**Finding the biaxial strain in the (001) plane at which AlP (zinc blende) reaches a target minimum direct gap**

We search for the biaxial strain in the (001) plane at which the minimum direct gap of AlP (zinc blende) equals 3.08 eV within 0.01 eV, using LDA in GPAW. Runs can only be done at -1, -0.5, 0, +0.5 and +1 %. Nothing in between is available.

The search begins at 0 %, with a result of 3.22 eV. This is too high, and a single run does not show which way to go. A second run at -1 % gives 3.27 eV. Since the last step led away from the target, we go to the other side, to +0.5 %, and obtain 3.15 eV. Joining the last two results by a straight line gives about +1.37 % for the target. At +1 %, the nearest setting, the result is 3.08 eV. This meets the tolerance, which ends the search after four runs.

Each run described in this section is given in the table, ordered by when it was made.

| strain (%) | minimum direct gap (eV) |
|---|---|
| 0 | 3.22 |
| -1 | 3.27 |
| 0.5 | 3.15 |
| 1 | 3.08 |